Dependence of the density of TiTaMo6 (P4/mmm) on pressure

The target is a density of 10.543 g/cm³ ± 0.010 g/cm³ for TiTaMo6 (P4/mmm). The pressure is varied, and each setting is evaluated with EAM in LAMMPS 22 Jul 2025. Calculations are available only at 0, 1.5, 3 and 6 GPa.

Starting at 0 GPa gave 10.412 g/cm³. Because pressure raises the density, a result that is too low indicates on which side the next setting lies. 3 GPa was therefore run, giving 10.542 g/cm³. This is within the tolerance of the target, and the search was ended after two runs.